**Screening of tellurium-doped crystals that contain iodine for a target maximum gap near the Fermi level**

The search covers 10 tellurium-doped crystals that contain iodine, with the aim of finding a maximum gap near the Fermi level of 2.161 eV (tolerance 0.090 eV). Candidates were calculated one after another with PBE in VASP. For each candidate, the change in volume per atom is available from earlier calculations and is given in the following table.

| candidate | crystal structure | defect | change in volume (%) |
|---|---|---|---|
| K2IBr | P4/mmm | Te-doped, cell of 32 atoms | −0.270 |
| Li4PbSe2I2 | P4/mmm | Te-doped, cell of 36 atoms | −1.158 |
| CsRb3ICl3 | Pm-3m | Te-doped, cell of 32 atoms | 0.188 |
| PbICl | Pnma | Te-doped, cell of 24 atoms | 2.665 |
| K4I3Cl | Pm-3m | Te-doped, cell of 32 atoms | 1.546 |
| TlI | rock salt | Te-doped, cell of 32 atoms | −2.083 |
| LiI | NiAs type | Te-doped, cell of 48 atoms | −0.197 |
| Sr2H3I | P-3m1 | Te-doped, cell of 24 atoms | −0.572 |
| KI | rock salt | Te-doped, cell of 32 atoms | 0.217 |
| CuI | wurtzite | Te-doped, cell of 36 atoms | −0.213 |

Earlier results for tellurium-doped crystals that contain iodine show that those with a larger change in volume per atom mostly have a larger maximum gap near the Fermi level. This trend guided the choice of candidates. Starting with Te-doped TlI, the maximum gap near the Fermi level comes out as 1.879 eV. Since the value falls short of the target, Te-doped Li4PbSe2I2 was taken next because of its larger change in volume per atom of −1.158 %. The result is 0.719 eV. The result for Te-doped Li4PbSe2I2 moved away from the target, contrary to the rule of thumb, so the change in volume per atom alone does not determine the outcome. The search was continued. To raise the result, a candidate with a larger change in volume per atom was selected: Te-doped KI, with 0.217 %. It gives 3.052 eV. A straight line through the last two results puts the target at a change in volume per atom of about −0.308 %. Of the remaining candidates, Te-doped K2IBr (−0.270 %) comes nearest and gives 2.385 eV. The linear estimate from the last two results is a change in volume per atom of about −0.434 %. The closest remaining candidate is Te-doped Sr2H3I, with −0.572 %, and it yields 2.188 eV. The result matches the target of 2.161 eV within the tolerance, so this is the crystal sought.